At which share of P replaced by As does the lattice parameter a of Mg2PBr (P-6m2) reach 4.642 Å, within 0.004 Å? Calculations with PBEsol in VASP answer this. Calculations are available only at 0, 33.3, 66.7 and 100 %.

At 0 %, the first result is 4.584 Å. A result that is too low at an extreme setting leaves settings on one side only. The search therefore continued with 66.7 %. This run gave 4.641 Å. This is within the tolerance, and the search ended.